# Finding the share of Ga replaced by Al that gives Ga3In3Te2Se4 (single layer) a chosen lattice parameter b

Task: find the share of Ga replaced by Al at which Ga3In3Te2Se4 (single layer) has a lattice parameter b of 20.698 Å, give or take 0.003 Å. Each run uses r2SCAN in VASP 6.6.1. Calculations can be run at 0, 33.3, 66.7 and 100 %, and at no other setting.

Run one, at 100 %, returns 20.686 Å. The first setting was the outermost one available. Its value was too low. So the remaining choices all lie on one side. We try 33.3 % next and obtain 20.725 Å. Fit a straight line to the last two points. It meets the target at about 79 %. So the next run is at 66.7 %, the nearest setting, and gives 20.696 Å. This is within the tolerance, so the search ends.